Using share of Sb replaced by As to steer BiSbTe2Se (single layer) toward a chosen lattice parameter b

We look for the share of Sb replaced by As that brings the lattice parameter b of BiSbTe2Se (single layer) to 21.90 Å, within 0.02 Å, calculating each setting with PBEsol in GPAW. Only the settings 0, 33.3, 66.7 and 100 % are available, so the search is limited to these values.

At 66.7 %, the first result is 21.57 Å. This falls short of the target. A second run at 0 % shows how the value responds, giving 21.89 Å. That result is close enough to the target of 21.90 Å, and we stop after two runs.